Searching crystals of space group P-43m for a crystal with a given shear modulus

We search 14 crystals of space group P-43m for one with a shear modulus of 33.01 GPa, within 2.00 GPa, and calculate the shear modulus with PBEsol in Quantum ESPRESSO for one candidate at a time.

The table shows the volume per atom of every candidate, taken from earlier calculations.

| candidate | volume per atom (Å³) |
|---|---|
| GaIn3P4 | 23.9 |
| Hg4Te3S | 32.3 |
| Ga4SbAs3 | 24.1 |
| Cu3AgI4 | 27.8 |
| YSc3Pt4Sb4 | 21.5 |
| Nb4Fe4Sb3As | 16.5 |
| CaZn3O4 | 12.9 |
| Al4Sb3P | 26.7 |
| Be4SeS3 | 14.8 |
| Cd3HgSe4 | 28.4 |
| Ga4As3P | 22.0 |
| Zn3CdO4 | 12.8 |
| Zn3BeSe4 | 20.8 |
| MgZn3Te4 | 29.3 |

The choice follows a trend from earlier results for crystals of space group P-43m: where the volume per atom is larger, the shear modulus is mostly lower.

The search begins with Ga4As3P. Its shear modulus is 45.31 GPa. To bring the value down, we take Al4Sb3P, a crystal with a larger volume per atom of 26.7 Å³. The result is 32.39 GPa. With this result the crystal matches 33.01 GPa, and the search stops after two runs.